**Search for a target mean nearest-neighbour distance among crystals that contain fluorine**

This section identifies which of 13 crystals that contain fluorine has a mean nearest-neighbour distance of 2.29 Å, within 0.02 Å. The mean nearest-neighbour distance is calculated for one candidate at a time with PBE+D3(BJ) in VASP 6.6.1. The candidates and their previously known mean atomic mass are as follows.

```
candidate,mean atomic mass (u)
InAgNF (R3m),63.9
Cs2NaGaF6 (Fm-3m),47.3
CaCdH2F2 (Cmmm),32.1
LuAgNF (R3m),79.0
LiInNF (R3m),38.7
RbCdF3 (cubic perovskite),51.0
ZrF (R-3m),55.1
ReAsF (P-6m2),93.4
AlCuF4 (Cmmm),27.8
ZnPbF6 (P4/mmm),48.3
PbF4 (I4/mmm),56.6
HfBr2F2 (Cmmm),75.3
H6CNF (R3m),5.7
```

The choice of candidates rests on a trend seen in earlier results for crystals that contain fluorine, where a higher mean atomic mass mostly comes with a larger mean nearest-neighbour distance.

Calculated first, CaCdH2F2 has a mean nearest-neighbour distance of 1.97 Å.

A result below the target calls for a crystal with a higher mean atomic mass. The next candidate, ZrF (55.1 u), gives 2.28 Å.

This crystal thus meets the target of 2.29 Å within the tolerance and ends the search after two runs.